## A target minimum direct gap among crystals of space group P4mm

I have 9 crystals of space group P4mm to choose from and want one with a minimum direct gap of 1.785 eV, within 0.030 eV. The minimum direct gap is calculated with LDA in Quantum ESPRESSO, candidate by candidate. The crystal structures used here had already been relaxed with PBE+D3(BJ). The table below gives the mean atomic mass of each candidate, which is known in advance.

| candidate | mean atomic mass (u) |
|---|---|
| ZrPbI2O2 | 97.4 |
| CdPbO2 | 87.9 |
| BaZrI2O2 | 85.7 |
| SrZrI2O2 | 77.4 |
| CdPb3O4 | 99.8 |
| Cu2ICl | 72.4 |
| ZnSnO2 | 54.0 |
| CaZrI2O2 | 69.5 |
| MgGeO3 | 29.0 |

For crystals of space group P4mm, earlier results suggest that the minimum direct gap is mostly smaller where the mean atomic mass is higher. I let this guide the search.

For SrZrI2O2, the first crystal I calculate, the result is 2.030 eV. The result lies above the target. Next I take CdPbO2, with a higher mean atomic mass of 87.9 u, and obtain 1.516 eV. From the last two results, a straight line suggests a mean atomic mass near 82.4 u. I take BaZrI2O2, the nearest of those left at 85.7 u, and obtain 1.758 eV. This is the crystal I was looking for, so the search ends here.